Screening crystals of space group P-4m2 for a target mean nearest-neighbour distance

Among 12 crystals of space group P-4m2, I am looking for one with a mean nearest-neighbour distance of 2.19 Å, within 0.02 Å. I calculate the mean nearest-neighbour distance one candidate at a time with r2SCAN in the unnamed code. Here is the mean atomic mass of every candidate, known in advance.

```
candidate      mean atomic mass (u)
V2AgSb3                       95.84
GaInAsP                       72.61
Al2GaInP4                     45.30
Be2TeSe                       56.15
GeSn3                        107.19
GaAlAs2                       61.64
Zn2TeSe                       84.33
GaAlN2                        31.18
GaAlP2                        39.66
Mn2Al2CoNiSi2                 42.20
Ti3C2F                        31.10
Tl6BiSb5                     170.34
```

To choose the next candidate, I relied on earlier results for crystals of space group P-4m2: in these, a higher mean atomic mass mostly comes with a larger mean nearest-neighbour distance.

The first candidate is Tl6BiSb5, with a mean nearest-neighbour distance of 2.91 Å. Above target, so the next candidate is GaAlAs2, with a lower mean atomic mass of 61.64 u. It gives 2.46 Å. Since the result is too high, I moved to Ti3C2F, whose mean atomic mass is lower at 31.10 u. The result is 2.19 Å. With this result, I have found the crystal I was looking for, after three runs.